Searching crystals that contain selenium for a given elastic constant C12

There are 14 crystals that contain selenium to choose from. We look for one with an elastic constant C12 of 37 GPa, within 1 GPa, calculating one candidate at a time with PBE+D3(BJ) in VASP. The volume per atom of each candidate has been calculated before. The table that follows reports these results.

| candidate | structure | volume per atom (Å³) |
|---|---|---|
| MoSeS | R3m | 18.3 |
| GeSe2 | CdI2 type | 22.2 |
| AlGaSeS | P3m1 | 22.9 |
| Ga2SeS | P6_3mc | 23.0 |
| HfTaSe3S | P3m1 | 21.8 |
| GaTlSeS | P3m1 | 26.0 |
| In2SeS | P3m1 | 27.7 |
| Al2SeS | P3m1 | 22.9 |
| Mg2SiSe6S | R3 | 23.1 |
| CdSe | P3_221 | 24.2 |
| PtSeS | P-3m1 | 18.4 |
| GaInSe2 | P-3m1 | 26.9 |
| ScAsTeSe2 | R3m | 24.0 |
| WSe2 | P6_3/mmc | 19.9 |

Among crystals that contain selenium, a larger volume per atom has in earlier results mostly gone together with a lower elastic constant C12. The search draws on this tendency.

A first calculation for Al2SeS gives an elastic constant C12 of 28 GPa.

Since the value is too low, the next candidate should have a smaller volume per atom. For HfTaSe3S (21.8 Å³), the result is 24 GPa.

With HfTaSe3S, the search moves away from the target. The volume per atom clearly does not account for everything. We proceed nonetheless. The next candidate, PtSeS, has a smaller volume per atom of 18.4 Å³, since the last result was too low. It gives 64 GPa.

The straight line through the previous two results points to a volume per atom of about 20.7 Å³. The nearest candidate left is WSe2, whose volume per atom is 19.9 Å³. The result is 37 GPa.

This value is close enough to the target of 37 GPa. The search among the crystals ends here.